At what biaxial strain in the (001) plane does the density of V3B2 (P4/mbm) come to 5.850 g/cm³, within 0.010 g/cm³? Calculations with PBEsol in GPAW answer this. The available settings are limited to -1.6, -0.8, 0, +0.8 and +1.6 %.

Starting at -1.6 %, the result is 6.115 g/cm³.

Our current value is too high, and stretching a crystal usually lowers its density. The search therefore moves to 0 %, which gives 5.980 g/cm³.

A straight line through the last two runs reaches the target at about +1.54 %. The nearest setting available is +1.6 %, which gives 5.855 g/cm³.

That is within the tolerance, so the search ends here.